Determination of the thickness of a film with (10-11) faces that yields a target mean nearest-neighbour distance in Ag (P6_3/mmc)

We determine the thickness of a film with (10-11) faces at which the mean nearest-neighbour distance of Ag (P6_3/mmc) reaches 2.8217 Å to within 0.0010 Å, using PBEsol calculations performed with the unnamed code. Runs could be performed exclusively at 4.2, 6.6, 9 and 11.4 Å, and no intermediate settings were considered.

The search starts at 4.2 Å and returns 2.8019 Å.

A result that is too low at the outermost setting leaves only one direction open. The subsequent run therefore used 6.6 Å, for which the value was 2.8135 Å.

Moving further in the same direction, a run at 9 Å is performed, giving 2.8186 Å.

The result approached the target without attaining it, and the next setting, 11.4 Å, lies further on. It returns 2.8217 Å.

With 2.8217 Å at 11.4 Å, the target of 2.8217 Å is reached after four runs.

All runs described above are collected in the table below, in chronological order.

| thickness (Å) | mean nearest-neighbour distance (Å) |
|---|---|
| 4.2 | 2.8019 |
| 6.6 | 2.8135 |
| 9 | 2.8186 |
| 11.4 | 2.8217 |